### Searching among crystals that contain zinc for a chosen transverse speed of sound

Out of 15 crystals that contain zinc, one is sought whose transverse speed of sound equals 1.922 km/s within 0.080 km/s. The transverse speed of sound is computed candidate by candidate with PET-OMat-S in UPET.

Earlier calculations give the mean nearest-neighbour distance of each candidate. The values are listed below.

```
candidate      structure  mean nearest-neighbour distance (Å)
MgZn2CdSe2S2          P2                               2.4496
YZnFeO4              R3m                               2.0257
ZnTl2Cl4            P2_1                               2.5561
Zn3In2              R-3m                               2.7334
MgZn3C4N8             C2                               1.4280
Zn3CdHg2S6            P1                               2.4141
MnZnPd2             Pmmm                               2.6881
ZnCuAgSnSe4           P1                               2.4954
Zn3Cd3SeS5          P3m1                               2.4220
LaZn           CsCl type                               3.2557
Zn2CdHg3Te3S3         Cm                               2.5286
Zn4NiCu3          I4/mmm                               2.5831
VZn2Au            P4/mmm                               2.7270
Zn2CrAl3S8          R-3m                               2.3712
Mg3Zn3N4            P2/m                               1.9810
```

Among crystals that contain zinc, a larger mean nearest-neighbour distance mostly goes with a smaller value of the transverse speed of sound, according to earlier results. The search uses this relation.

Zn3Cd3SeS5 is calculated first. The result is 2.238 km/s.

Since the result is too high, a candidate with a larger mean nearest-neighbour distance is chosen. Zn4NiCu3 has a mean nearest-neighbour distance of 2.5831 Å and gives 2.146 km/s.

The value exceeds the target, so the search moves to a larger mean nearest-neighbour distance. The next candidate, VZn2Au, has 2.7270 Å. It yields 1.961 km/s.

This crystal is therefore the one sought, and the search ends.